### Finding a crystal with a set minimum direct gap among crystals of three elements

Runs with HSE06 in VASP are used to find a crystal with a minimum direct gap of 6.482 eV, within 0.200 eV. There are 10 crystals of three elements to choose from, and they are calculated one at a time. A prior relaxation with PBE provided the structures for these calculations.

For every candidate, the mean atomic mass is already known. It is given in the table below.

```json
[
  {"candidate": "MgCd2O3", "structure": "P3m1", "mean atomic mass (u)": 50},
  {"candidate": "MgZrO3", "structure": "R3c", "mean atomic mass (u)": 33},
  {"candidate": "YGaO3", "structure": "R-3c", "mean atomic mass (u)": 41},
  {"candidate": "HfTiO4", "structure": "Cmmm", "mean atomic mass (u)": 48},
  {"candidate": "PbSnS2", "structure": "R-3m", "mean atomic mass (u)": 98},
  {"candidate": "TiSiC2", "structure": "R3m", "mean atomic mass (u)": 25},
  {"candidate": "Rb3As5O9", "structure": "P31m", "mean atomic mass (u)": 46},
  {"candidate": "VAgO3", "structure": "Fd-3m", "mean atomic mass (u)": 41},
  {"candidate": "Al4Sb3As", "structure": "P3m1", "mean atomic mass (u)": 69},
  {"candidate": "La3ScO6", "structure": "Amm2", "mean atomic mass (u)": 56}
]
```

For crystals of three elements, earlier results link mean atomic mass and minimum direct gap. A higher value of one mostly comes with a lower value of the other. The choice of candidates follows this.

A first calculation for YGaO3 yields a minimum direct gap of 5.412 eV.

This is below the target. The next crystal is MgZrO3, whose mean atomic mass of 33 u is lower. It gives 6.434 eV.

This is within the tolerance. This crystal is the one sought.